Ta2O5 (Cmmm): finding the share of Ta replaced by Sn that gives the wanted lattice parameter c

The task: find the share of Ta replaced by Sn at which Ta2O5 (Cmmm) has a lattice parameter c of 3.878 Å, within 0.003 Å. We use PBEsol in the unnamed plane-wave code for each run. The calculations can be done at 0, 8.33, 12.5 and 25 %. No other settings are available.

We start at 25 %. The result is 3.885 Å. The first run sat at one end of the settings, and the value was too high. There is nowhere to go but the other way. So the next run uses 8.33 %, which gives 3.868 Å. A straight line through the last two runs reaches the target at about 18.1 %. The nearest available setting is 12.5 %. It gives 3.870 Å. The target of 3.878 Å is bracketed by 12.5 % and 25 %, which are neighbouring settings. Both results still fall outside the tolerance. We report 25 % as the closest, with 3.885 Å. If we draw a straight line between the two results, the target sits at about 19.2 %.

For reference, the table collects every run described so far. They appear in the order they were made.

```
share replaced (%)  c (Å)
25                  3.885
8.33                3.868
12.5                3.870
```